# Searching crystals of three elements for a given Debye temperature

This section searches 9 crystals of three elements for a Debye temperature of 570 K, with a tolerance of 10 K. We compute the Debye temperature of one candidate after another with MACE-MPA-0 in MACE.

Each candidate comes with a known mean atomic mass, listed here.

```
candidate	structure	mean atomic mass (u)
ZnNiSe2	R-3m	70.50
SiSn3O8	P2	42.68
Cr3Fe3Sn2	P-6m2	70.12
ZrCo2Sn	Heusler	81.95
CdSn2O5	Cmcm	53.73
Ta2WN3	P-62m	97.96
HfGeO4	I4_1/amd	52.52
TiNbC2	P4/mmm	41.20
Ta3NbN4	P3m1	86.47
```

The choice of the next candidate follows a trend seen in earlier results for crystals of three elements: a higher mean atomic mass mostly comes with a lower Debye temperature.

For TiNbC2, our first candidate, the calculation yields 831 K. We are above the target and move to Cr3Fe3Sn2, whose mean atomic mass of 70.12 u is higher. This gives 347 K. A linear estimate from the last two results places the target near a mean atomic mass of 56.80 u. We take CdSn2O5, the closest of those left at 53.73 u, and obtain 330 K. The result for CdSn2O5 moves away from the target, against the rule of thumb, so the mean atomic mass is not all that counts. We continue the search. We are below the target and move to SiSn3O8, whose mean atomic mass of 42.68 u is lower. This gives 573 K. This is the crystal the search looks for, and the search ends after four runs.